# Which pressure brings HfSnS4 (Cmmm) to the set mean nearest-neighbour distance

This search looks for the pressure that brings the mean nearest-neighbour distance of HfSnS4 (Cmmm) to 2.5013 Å, within 0.0006 Å, using PBEsol in SIESTA. The settings open to us are limited to 0, 0.5, 1 and 1.5 GPa.

At 0 GPa the result is 2.5088 Å. Current result too high, and pressure usually brings the atoms closer together, so the search moves to 1 GPa. Result: 2.5014 Å. Target reached within the tolerance after two runs, so no further runs are needed.